## Screening films with (10-10) faces for a wanted ionisation energy

Search over 15 films with (10-10) faces for an ionisation energy of 3.512 eV within 0.090 eV. Method: PBE in VASP, one candidate per run. Structures: relaxed with PBEsol before these calculations. Each candidate's band gap, taken from earlier calculations, is listed below.

```
candidate         crystal structure                     film  band gap (eV)
AlInO3(10-10)              P6_3/mmc                   11.3 Å           1.36
InAs(10-10)                wurtzite                   14.9 Å           0.45
Ge(10-10)                  P6_3/mmc          6.9 Å, H-capped           0.93
ZnO(10-10)                 wurtzite                    8.4 Å           1.03
SiC(10-10)                   P6_3mc          8.0 Å, H-capped           2.75
GaAs(10-10)                wurtzite                   13.9 Å           0.83
SiGe2Sn(10-10)               P6_3mc          3.6 Å, H-capped           1.21
MgZnCdTe3(10-10)             P6_3mc                   11.6 Å           1.61
CdS(10-10)                 wurtzite                   10.7 Å           1.53
Pb4SeS3(10-10)                 R-3m                    6.1 Å           0.43
ScNbC2(10-10)                  R-3m                    3.7 Å           0.15
CuCl(10-10)                wurtzite                   12.9 Å           1.18
AlIn3N4(10-10)                    –  12 Å, Al at the surface           0.50
ScGaN2(10-10)                  R-3m                    5.4 Å           0.89
Pb3Te2Se(10-10)               P-3m1                   15.5 Å           0.56
```

Earlier results for films with (10-10) faces show that those with a larger band gap mostly have a higher ionisation energy. This guides the choice.

The first run, for MgZnCdTe3(10-10), gives 5.289 eV. Above the target, so a smaller band gap is needed: ScNbC2(10-10), at 0.15 eV, gives 3.515 eV. This crystal is therefore the answer, found after two runs.